Task: among 8 crystals that contain fluorine, find one with a volume per atom of 19.0 Å³, within 0.3 Å³. Method: SevenNet-0+D3(BJ). Program: SevenNet. One candidate per run. The table gives the known mean atomic mass of each candidate.

| candidate | structure | mean atomic mass (u) |
|---|---|---|
| SrZnNF | P4/nmm | 47 |
| SrZnSbF | P4/nmm | 73 |
| Ti2BrN2F | Pmm2 | 37 |
| SrZnPF | P4/nmm | 51 |
| LaOF | half-Heusler | 58 |
| LiF | rock salt | 13 |
| SrZnAsF | P4/nmm | 62 |
| Sc2Br3F3 | R3 | 48 |

Earlier results for crystals that contain fluorine show a trend. Those with a higher mean atomic mass mostly have a larger volume per atom. This guides the choice of candidates. Run 1 is for LiF. It gives 8.0 Å³. Below the target. Next candidate: LaOF, with a higher mean atomic mass of 58 u. Result: 15.6 Å³. Too low. So the next candidate has a higher mean atomic mass. This is SrZnSbF, at 73 u. Result: 21.6 Å³. A straight line through the last two results puts the target at a mean atomic mass of about 66 u. Closest among those left is SrZnAsF (62 u), which gives 18.8 Å³. This crystal is the one sought. The search ends.